I looked for the pressure at which the density of Ca (fcc) hits 1.65 g/cm³ (tolerance 0.03 g/cm³), using PBE in VASP 6.6.1. Runs are only available at 0, 2, 4 and 8 GPa.

Starting at 0 GPa: 1.58 g/cm³. So far the result is too low. Because pressure raises the density, the setting moves to 2 GPa, which gives 1.74 g/cm³. 0 GPa and 2 GPa sit next to each other and their results straddle 1.65 g/cm³, but both fall outside the tolerance. The nearer one is 0 GPa, at 1.58 g/cm³. A linear estimate between them gives roughly 0.9 GPa.